The task was to find which of 10 films that contain aluminium had an electron affinity of 2.10 eV, within 0.10 eV. The electron affinity was calculated with PBE in CP2K for one candidate at a time. The geometries came from an earlier relaxation with PBEsol.

Before the search began, we collected the band gap of each candidate from earlier calculations, as shown in the table.

```
candidate          crystal structure    film  band gap (eV)
YAl2N3(110)                   Cmc2_1  10.0 Å          2.090
AlAuS3(010)                       Cc  11.3 Å          0.692
Sc2Al3InN6(10-10)               P31m  14.8 Å          2.113
Al2SbAs(11-20)                  P3m1   8.4 Å          1.332
Al2AsP(11-20)                    R3m  15.8 Å          1.088
ScAlO3(001)                     Pnma   7.4 Å          3.733
Al2In3P5(100)                  I-4m2   4.0 Å          1.651
AlGa4As5(100)                   Imm2   6.0 Å          0.219
GaAlAs2(11-20)                  P3m1   6.0 Å          0.879
VAlC2(11-20)                     R3m   8.1 Å          0.658
```

We used a trend seen in earlier results for films that contain aluminium: a larger band gap mostly went with a smaller electron affinity. First, Al2SbAs(11-20) was calculated, giving an electron affinity of 3.89 eV. With the result too high, we chose Sc2Al3InN6(10-10), whose band gap of 2.113 eV was larger. Its calculation gave 2.14 eV. That result matched 2.10 eV within the tolerance, so the search stopped after two runs.